The biaxial strain in the (0001) plane at which the mean nearest-neighbour distance of Bi2S3 (R-3m) attains 2.788 Å, within 0.001 Å, was located by means of r2SCAN+D4 calculations in VASP. Runs are available at -1.5, -0.75, 0, +0.75 and +1.5 % and at no other settings.

An initial calculation at 0 % returned 2.775 Å. It is known that stretching a crystal usually moves its atoms apart. With the current value too low, the search moved to +0.75 %, where the result was 2.781 Å. The last two results, joined by a straight line, point to about +1.62 %. A calculation at the nearest available setting, +1.5 %, gave 2.788 Å. The result is within the tolerance, and no further runs were needed. In total the search took three runs.